At which biaxial strain in the (001) plane does the in-plane stress of Bi3As5Te6 (Pm) come to 1.1 GPa, within 0.1 GPa? We answer this with calculations using N12 in VASP 6.6.1. Only the settings -2, -1, +1 and +2 % were available for the calculations.

We start at -1 %, which gives -0.6 GPa. The value so far is too low. Since more stretching needs more tensile stress, the next setting should lie on the side that corrects this, so we try +2 %, which gives 1.1 GPa. Since the result now agrees with the target within the tolerance, no further runs are needed.